Screening of crystals of space group Imm2 for a chosen Grüneisen parameter

This search looks through 13 crystals of space group Imm2 for a Grüneisen parameter of 0.526, within 0.040. I ran PET-OMAD-S calculations in UPET for one candidate after another.

I start from the Debye temperature of the candidates, which earlier calculations have already determined. The values are listed below.

| candidate | elastic Debye temperature (K) |
|---|---|
| SiC | 913 |
| Sc3AlN4 | 658 |
| AlB2P3 | 757 |
| AlNiCu | 413 |
| B3P2N | 1126 |
| AlIn2P3 | 328 |
| AlGaInSb3 | 226 |
| MgCd2S3 | 238 |
| B3PN2 | 1339 |
| Al2InAs3 | 301 |
| AlGaInP3 | 365 |
| BaSrLi2P2 | 336 |
| ZnCd2S3 | 254 |

To choose among the candidates, I rely on earlier results for crystals of space group Imm2, which show that those with a higher Debye temperature mostly have a larger Grüneisen parameter.

1. I began with SiC, whose Grüneisen parameter I calculated as 0.747.
2. Since the value exceeds the target, I took AlB2P3, whose Debye temperature is lower at 757 K. The result was 0.898.
3. Against the rule of thumb, AlB2P3 moved away from the target. Since the Debye temperature does not decide everything, I carried on. To bring the value down, I picked AlNiCu, with a lower Debye temperature (413 K), and got 1.823.
4. The result for AlNiCu moved away from the target, against the rule of thumb, so Debye temperature alone does not settle the matter. I continued the search. Since the value exceeds the target, I took AlGaInSb3, whose Debye temperature is lower at 226 K. The result was 0.418.
5. A straight line through the last two results puts the target at a Debye temperature of about 240 K. Of the remaining candidates, MgCd2S3 comes nearest (238 K), and it gave 0.423.
6. To bring the value up, I picked AlIn2P3, with a higher Debye temperature (328 K), and got 0.563.

This crystal is the one I was looking for.